### Looking among crystals that contain titanium for a set density

Which of 12 crystals that contain titanium has a density of 8.70 g/cm³, to within 0.10 g/cm³? The density is calculated with PBEsol in GPAW, one candidate at a time.

The candidates, with their known mean atomic mass:

```
candidate,structure,mean atomic mass (u)
TiAlCo,P3m1,44.59
Ti4IrW3Si8,Pm,72.49
Sr2TiMnO6,Fm-3m,37.40
TiNbMo2N4,Pmmm,48.59
Ti3AlCu4,Im-3m,53.10
TiNbGa6,C2/m,69.89
TiZnCdPd,Pmm2,83.02
TiCoAs,half-Heusler,60.57
Zr2Ti2Si3Ge,Pm,54.38
TiSnC2,R-3m,47.65
TiTa6,R-3,161.94
TiNb3CN3,P4/mmm,47.58
```

Among crystals that contain titanium, a higher mean atomic mass has mostly gone with a higher density in earlier results. The search uses this as a guide, within crystals that contain titanium.

The search starts with TiAlCo, whose density comes out at 5.33 g/cm³. Below the target, so the search moves to a higher mean atomic mass. TiZnCdPd, with 83.02 u, gives 8.66 g/cm³. Having found the crystal that meets the target, the search stops after two runs.